**A crystal with a chosen effective electron mass among crystals of space group Pnma**

Aim: find which of 9 crystals of space group Pnma has an effective electron mass of 0.541 mₑ, within 0.020 mₑ. The effective electron mass is calculated with r2SCAN in GPAW, one candidate at a time.

For each candidate, earlier calculations provide the band gap. These values are listed below.

```
candidate  band gap (eV)
TaVO5                2.5
BiSeI                1.9
K2PO3F               5.4
TlPbBr3              2.8
BiSI                 2.2
Bi2Se3               1.3
CsBaBr3              5.0
CdSnO3               1.6
CaTiO3               2.8
```

For crystals of space group Pnma, earlier results link band gap and effective electron mass. A larger band gap mostly comes with a larger effective electron mass. The choice below follows this.

Start with CdSnO3. The run gives 0.191 mₑ. Below the target. Next candidate: CsBaBr3, with a larger band gap of 5.0 eV. Result: 0.376 mₑ. The last result is too low, so the search moves to a larger band gap. K2PO3F (5.4 eV) gives 0.531 mₑ. This crystal is the one sought. The search ends.